**Solution: choosing among crystals that contain arsenic by shear modulus**

Using SevenNet-l3i5 in SevenNet 0.13.0, we calculate the shear modulus of 8 crystals that contain arsenic one by one until we find a shear modulus of 8.13 GPa within 2.00 GPa. From earlier calculations we have the following values of volume per atom for the candidates.

| candidate | volume per atom (Å³) |
|---|---|
| CoAs (NiAs type) | 13.8 |
| Na3AsS4 (P-43m) | 41.8 |
| Bi4AsBrO4 (C2/m) | 20.3 |
| Al3Ga3As5P (Cm) | 23.1 |
| GaCo2As (P2_1) | 12.6 |
| V6AlAs (Pm-3) | 13.7 |
| CuAsO (Pnma) | 14.9 |
| Li2BiAsF12 (P-1) | 13.9 |

What we know from crystals that contain arsenic is that a larger volume per atom tends to come with a lower shear modulus. The choice of candidates follows from this.

1. Our first candidate, V6AlAs, gives 45.68 GPa.
2. That is too high, so the next candidate has a larger volume per atom: Na3AsS4, with 41.8 Å³. It gives 1.67 GPa.
3. With the value too low, the next choice is Al3Ga3As5P, which has a smaller volume per atom of 23.1 Å³ and gives 31.62 GPa.

At this point the search has to stop. We were aiming for 8.13 GPa, and the rule we followed, together with what the calculations gave, narrows the volume per atom to between 23.1 Å³ and 41.8 Å³. No untried candidate sits in that interval. Of all three runs, the one for Na3AsS4 came nearest, at 1.67 GPa.